**Dependence of the static permittivity of LaAlO3 (R-3c) on the biaxial strain in the (0001) plane and search for a target value**

Runs at different values of the biaxial strain in the (0001) plane were performed with SG4 in VASP 6.6.1 in order to bring the static permittivity of LaAlO3 (R-3c) to 26.29, within 0.08. The settings accessible to the calculations are restricted to -4.5, -3, -1.5 and 0 %.

The initial run is performed at −3 % and gives 26.05. With the value too low and the direction of change not yet known, a second setting, 0 %, is tried. This gives 27.10. The target is bracketed by the runs at −3 % and 0 %. A calculation at −1.5 %, between the two, gives 26.33. The target value, 26.29, is thus reached within the tolerance, and the search was stopped. By interpolating between the calculated points, a setting of about −1.71 % is estimated for a value of exactly 26.29.

The calculations discussed in this section are collected below, listed in the order in which they were made.

| strain (%) | static relative permittivity |
|---|---|
| −3 | 26.05 |
| 0 | 27.10 |
| −1.5 | 26.33 |